Which of the crystals of space group Immm that contain selenium has the wanted lattice parameter b?

Which of 8 crystals of space group Immm that contain selenium has a lattice parameter b of 5.725 Å, within 0.050 Å? We calculate the lattice parameter b with PBEsol in GPAW 26.7.0, one candidate at a time.

Our starting point is the mean atomic mass of each candidate, listed below.

```
candidate     mean atomic mass (u)
NbPSe                         67.6
LaY2Se3                       92.3
Ge5Se3S2                      66.4
AlGaIn2Te3Se                  98.5
Pb3Se2S                      135.3
MgPb2Se2S                    104.8
Hf2SeN2                       92.8
Zn2HgSe3                      94.7
```

For crystals of space group Immm that contain selenium, earlier results link a higher mean atomic mass to a larger lattice parameter b in most cases. We let this steer the search. The first candidate is AlGaIn2Te3Se. It gives 5.947 Å. Since the value lies above the target, we move to a lower mean atomic mass and take LaY2Se3, at 92.3 u. It yields 5.819 Å. Too high. A lower mean atomic mass should help, so we try NbPSe (67.6 u) and get 4.805 Å. After three runs, we stop the search. The rule and the results point to a mean atomic mass between 67.6 u and 92.3 u, and no candidate we have not yet tried lies in that window. LaY2Se3 comes closest, with 5.819 Å.